I want to find, among 12 crystals that contain aluminium, one with a Debye temperature of 621.13 K within 20.00 K. Each candidate is calculated separately with PET-OMat-S in UPET. Here is the volume per atom of each candidate as known from earlier calculations.

\begin{tabular}{lrr}
\hline
candidate & structure & volume per atom (Å³) \\
\hline
AlPt4 & I4/m & 15.34 \\
Al3GaIn2Sb2As4 & Cm & 27.56 \\
AlGaIn2Sb3As & Cm & 31.41 \\
Al2CuAsSe2 & I-4m2 & 22.62 \\
Al3GaSbAs3 & R3m & 25.19 \\
AlNi4Ge3 & Im-3m & 12.66 \\
ScAl2In3N6 & P2/m & 11.36 \\
TiAl2Co & P4/mmm & 13.88 \\
Al6Co2Ni & P-31m & 13.69 \\
Nb4AlN5 & C2/m & 10.54 \\
Y2ScAl2InN6 & C2/m & 12.03 \\
ScAlGa2N4 & P-42m & 12.20 \\
\hline
\end{tabular}

Among crystals that contain aluminium, a larger volume per atom has mostly gone with a lower Debye temperature in earlier results, and this guides my choice.

1. My first choice is ScAlGa2N4, which gives 590.89 K.
2. Too low. I move to a smaller volume per atom and choose ScAl2In3N6 (11.36 Å³), which gives 595.22 K.
3. Since that falls short, I pick Nb4AlN5, with the smaller volume per atom of 10.54 Å³. Its result is 616.03 K.

This crystal is the answer, and I need no further candidates.